This entry looks for the pressure at which Li2S (antifluorite) has a shear modulus of 40.5 GPa, within 1.0 GPa. The runs use PET-OMAD-S in UPET 0.3.1. The choice of setting is limited to 0, 5, 10, 15 and 20 GPa.

At 0 GPa, the first result is 31.2 GPa. The first run sat at the edge of the available settings. It came out too low. Settings on only one side are left to try. The run with 5 GPa gives 40.4 GPa. The search ends here, after two runs. The result is within the tolerance.